Which of 11 films that contain oxygen has an ionisation energy of 7.90 eV, within 0.10 eV? The ionisation energy is calculated for one candidate at a time with vdW-DF-C09 in SIESTA 5.4.2. All calculations use structures relaxed beforehand with PBEsol. For each candidate, earlier calculations provide the band gap:

```json
[
  {"candidate": "Mg2ZnO3(001)", "crystal structure": "C2/m", "film": "5.7 Å", "band gap (eV)": 2.17},
  {"candidate": "Mg3ZnO4(11-20)", "crystal structure": "R-3m", "film": "6.0 Å", "band gap (eV)": 1.51},
  {"candidate": "VSnO4(100)", "crystal structure": "Cmmm", "film": "13.0 Å", "band gap (eV)": 0.25},
  {"candidate": "V2CdO6(010)", "crystal structure": "C2/m", "film": "7.1 Å", "band gap (eV)": 2.29},
  {"candidate": "HfO2(001)", "crystal structure": "Pbca", "film": "10.1 Å", "band gap (eV)": 3.28},
  {"candidate": "AlInCu2O4(010)", "crystal structure": "C2/m", "film": "6.1 Å", "band gap (eV)": 0.53},
  {"candidate": "TiO2(001)", "crystal structure": "I4_1/amd", "film": "4.8 Å", "band gap (eV)": 1.82},
  {"candidate": "SiGeO4(001)", "crystal structure": "P2_1", "film": "7.0 Å", "band gap (eV)": 3.06},
  {"candidate": "Al2O3(0001)", "crystal structure": "R-3c", "film": "8.7 Å", "band gap (eV)": 4.94},
  {"candidate": "LiTaO3(11-20)", "crystal structure": "R3c", "film": "5.1 Å", "band gap (eV)": 3.88},
  {"candidate": "MgSiO3(100)", "crystal structure": "–", "film": "12 Å, O at the surface", "band gap (eV)": 4.53}
]
```

Earlier results for films that contain oxygen show that those with a larger band gap mostly also have a higher ionisation energy. This guides the choice of candidates.

For HfO2(001), the first candidate, the result is 7.19 eV.

Since the result is too low, the next candidate has a larger band gap. MgSiO3(100), with 4.53 eV, gives 7.82 eV.

Since the result falls within the tolerance of the target, this crystal is the answer and the search ends.